Among 11 crystals that contain aluminium, we look for one with a bulk modulus of 199.23 GPa within 5.00 GPa, calculating the bulk modulus with PET-OMAD-S+D3(BJ) in UPET 0.3.1 for one candidate at a time. The table below collects the formation energy of every candidate from earlier calculations.

\begin{tabular}{lrr}
\hline
candidate & structure & formation energy (eV/atom) \\
\hline
ScAl4GaIn2N8 & Cm & -1.02 \\
Al2In3As5 & Imm2 & -0.21 \\
AlGaInAs3 & Cm & -0.24 \\
Al3GaTe2SeS & P3m1 & -0.44 \\
Al4Ga2AsP5 & Cm & -0.44 \\
AlGaPN & P3m1 & -0.55 \\
Al4GaP5 & Cm & -0.48 \\
Y2Sc2AlN5 & R3m & -1.88 \\
Al4As3P & P-43m & -0.39 \\
Sc2AlGaInN5 & Cm & -1.16 \\
Al3GaIn2Sb2As4 & C2 & -0.15 \\
\hline
\end{tabular}

Earlier results for crystals that contain aluminium show that those with a higher formation energy mostly have a lower bulk modulus. This guides the choice of candidates. The search starts at Al2In3As5, whose bulk modulus is 63.90 GPa. This is too low, so we turn to a crystal with a lower formation energy: ScAl4GaIn2N8, with -1.02 eV/atom, which gives 174.92 GPa. From a linear estimate through the last two results, the target lies at a formation energy of about -1.20 eV/atom. The closest remaining crystal, Sc2AlGaInN5 (-1.16 eV/atom), gives 203.93 GPa. With this value within the tolerance, the search has found its crystal after three runs.